Using MACE-MPA-0 in MACE, we calculated the longitudinal speed of sound for one candidate at a time in order to find which of 15 crystals of four elements reaches 9.6 km/s within 0.1 km/s. The mean atomic mass of every candidate is known in advance and is given in the following table.

```
candidate   structure  mean atomic mass (u)
Li2BiSbS4      P4/mmm                 59.11
ZrTi2NbN4        P4mm                 41.99
Si2Ge4Sn3C         Cm                 71.48
NiPd2RuSi8         Cm                 49.77
CaRu2PbO6      P4/mmm                 54.54
AlB3P2N2         P3m1                 18.67
HfCoNiSi2        C2/m                 70.46
ZnIn4CdO8       F-43m                 54.65
AlGa2In2N5       R-3m                 46.61
ZrFe6SiGe5      P-6m2                 62.89
TaNbMo2As8         Pm                 88.76
YPbPSe         P4/mmm                101.51
NiPtSiGe           Pm                 88.62
HfNb2NiSi4         Pm                 66.92
Zr3HfNbN5        Imm2                 61.51
```

The selection relied on a trend seen in earlier results for crystals of four elements, in which a higher mean atomic mass usually accompanies a lower longitudinal speed of sound.

The initial candidate was ZrFe6SiGe5, whose longitudinal speed of sound came out at 5.9 km/s. The result lies below the target. The next candidate, AlB3P2N2, has a lower mean atomic mass (18.67 u) and gave 9.6 km/s. As the value lies within the tolerance, this is the crystal sought, found after two runs.